# Finding the biaxial strain in the (0001) plane that gives Li2IrReO6 (R3) a wanted strain normal to the plane

We determine the biaxial strain in the (0001) plane for which the strain normal to the plane of Li2IrReO6 (R3) equals -2.22 % within 0.20 %, and we do so by running SevenNet-0 calculations in SevenNet. The calculations are possible at -2, -1, +1 and +2 % and at no other setting.

At -1 %, our first run yields 1.08 %. The current value is too high, and a crystal that is stretched in a plane usually gets thinner across it. The next setting is therefore +1 %. It returns -1.05 %.

Drawing a straight line through the last two results, we place the target at about +2.1 %. At +2 %, the nearest setting we can use, the result is -2.10 %. This lies within the tolerance of the target, so the search ends after three runs.